# A step-by-step search among films with (10-10) faces for a target ionisation energy

Our task is to find a crystal. It should have an ionisation energy of 3.33 eV, within 0.10 eV. The candidates are 13 films with (10-10) faces, and we calculate them one by one with PBE in Quantum ESPRESSO.

Earlier calculations give the band gap of each candidate. The table below lists these values.

| candidate | crystal structure | film | band gap (eV) |
|---|---|---|---|
| Sc2GaN3(10-10) | P-3m1 | 8.2 Å | 0.81 |
| TiSiC2(10-10) | P6_3mc | 13.8 Å | 0.32 |
| Cd6Te5Se(10-10) | P31m | 13.9 Å | 1.21 |
| GeSn(10-10) | P-3m1 | 3.8 Å, H-capped | 0.37 |
| Al3GaIn2N6(10-10) | P31m | 4.9 Å | 0.74 |
| LaCl3(10-10) | P6_3/m | 13.2 Å | 3.80 |
| In2AsP(10-10) | – | 8 Å, P at the surface | 0.97 |
| BN(10-10) | wurtzite | 8.8 Å | 3.77 |
| CdSn2Te3(10-10) | P-3m1 | 11.6 Å | 0.32 |
| V2Tl4O7(10-10) | P-3m1 | 5.3 Å | 2.60 |
| AlN(10-10) | P6_3/mmc | 14.3 Å | 1.75 |
| LuF3(10-10) | P-3m1 | 10.1 Å | 6.82 |
| AlGa2In3As3P3(10-10) | P31m | 6.2 Å | 0.91 |

For films with (10-10) faces, a larger band gap mostly goes with a higher ionisation energy. Earlier results show this. It helps us pick the next candidate.

1. First we calculate V2Tl4O7(10-10). The result is 5.80 eV.
2. The value lies above the target. The next candidate should have a smaller band gap. TiSiC2(10-10) has 0.32 eV, and it gives 3.31 eV.

This is the crystal we were looking for. The search stops here.